Determination of the biaxial strain in the (0001) plane at which Mg2SiSnO6 (R3) attains a prescribed density

The biaxial strain in the (0001) plane at which the density of Mg2SiSnO6 (R3) attains 4.577 g/cm³, to within 0.010 g/cm³, is to be determined. For this purpose, calculations are carried out with SevenNet-0 using SevenNet. The settings open to calculation are restricted to -1.5, 0, +1.5 and +3 %.

At 0 %, the first run yields 4.669 g/cm³. The value obtained so far is too high. Since stretching a crystal usually lowers its density, the next run is made at +3 %, which gives 4.482 g/cm³. If the last two runs are joined by a straight line, the target is reached at about +1.5 %. The nearest setting that can be used is +1.5 %, where the value is 4.576 g/cm³. Since this falls within the tolerance, the search is complete, three runs having been made.

The complete set of runs discussed above is given in the table that follows, arranged in the order of execution.

```
strain (%)	density (g/cm³)
0	4.669
3	4.482
1.5	4.576
```